This part of the work searches over biaxial strain in the (001) plane for Rh (fcc) until its in-plane stress matches -3.67 GPa to within 0.70 GPa, using r2SCAN calculations in the unnamed plane-wave code. Runs are only possible at -1.5, -0.75, +0.75 and +1.5 %.

The first run, at -1.5 %, gives -7.48 GPa.

Our current value is too low, and more stretching needs more tensile stress. That tells us which side to search, so the next setting was -0.75 %, giving -3.61 GPa.

This is close enough to the target of -3.67 GPa, and we stop after two runs.

If we interpolate between the runs, a value of exactly -3.67 GPa corresponds to about -0.762 %.